Calculations with LDA, run in SIESTA 5.4.2, are used to find the biaxial strain in the (0001) plane at which MoN (P6_3mc) has a volume per atom of 9.600 Å³ to within 0.020 Å³. The choice of setting is confined to -3, -2, -1 and 0 %.

At 0 %, the first result is 9.731 Å³. With the result too high and given that stretching a crystal usually gives it more volume, the search moves to −2 %: 9.464 Å³. A straight line through the last two runs reaches the target at about −1.0 %. The nearest available setting is −1 %, which gives 9.600 Å³. The result is close enough to the target, and no further runs are needed.